### Identification of a crystal of prescribed effective hole mass among crystals that contain magnesium

An effective hole mass of 0.145 mₑ, to within 0.008 mₑ, is sought among 9 crystals that contain magnesium. One candidate at a time is calculated with PBE+D3 in SIESTA.

The table below lists the candidates together with their minimum direct gap, as obtained in earlier calculations.

```
candidate      structure  minimum direct gap (eV)
LiMgP       half-Heusler                      2.5
MgCd5Se4S2          P3m1                      1.0
MgTe         zinc blende                      2.6
MgZnSe2              R3m                      1.8
Mg4TeSe3           P-43m                      2.3
MgHgTeSe             R3m                      0.5
Mg6TeSeS4             R3                      2.7
Mg5Te4Se             R3m                      2.1
MgHgS2               R3m                      0.9
```

For crystals that contain magnesium, a larger effective hole mass has mostly been found together with a larger minimum direct gap in earlier results, and candidates are chosen on this basis.

A first calculation is made for LiMgP, giving 0.382 mₑ. As the value lies above the target, MgCd5Se4S2 is selected, having a smaller minimum direct gap of 1.0 eV. It gives 0.348 mₑ. Too high a value calls for a smaller minimum direct gap, and MgHgTeSe, with 0.5 eV, is calculated next, yielding 0.147 mₑ. The search is ended here, since this crystal is the one sought. It was found after three runs.